My aim was to find the biaxial strain in the (10-10) plane for which the mean nearest-neighbour distance of Co3NiSi8 (R-3m) comes to 2.280 Å with an accuracy of 0.002 Å. I did this with PBE in VASP. I could only run the calculations at -2, -1, 0, +1 and +2 %.

The first calculation was at 0 %, and the result was 2.303 Å. The value so far was too high. Since stretching a crystal usually moves its atoms apart, I moved to −1 %, which gave 2.291 Å. Using the last two runs for a linear estimate, I expected the target at roughly −1.9 %. At −2 %, the closest setting I had, the result was 2.279 Å. The result is within the tolerance, which ended the search after three runs.